The question here is the pressure at which the density of TiNiGe (Pnma) comes to 7.226 g/cm³, within 0.030 g/cm³. It is answered by calculations with PBE in CP2K 2026.2. Calculations can be done at 0, 3, 6 and 9 GPa and at no other setting.

The first run, at 0 GPa, gives 7.013 g/cm³. It is known that pressure raises the density. With the current value too low, the search continues at 3 GPa, which yields 7.146 g/cm³. A straight line through the two latest results crosses the target near 4.8 GPa. The closest available setting is 6 GPa, and it yields 7.271 g/cm³. Both 3 GPa and 6 GPa miss 7.226 g/cm³, although the target lies between their results and no setting exists between them. The best available choice is 6 GPa, which gives 7.271 g/cm³. A linear estimate puts the crossing near 4.9 GPa.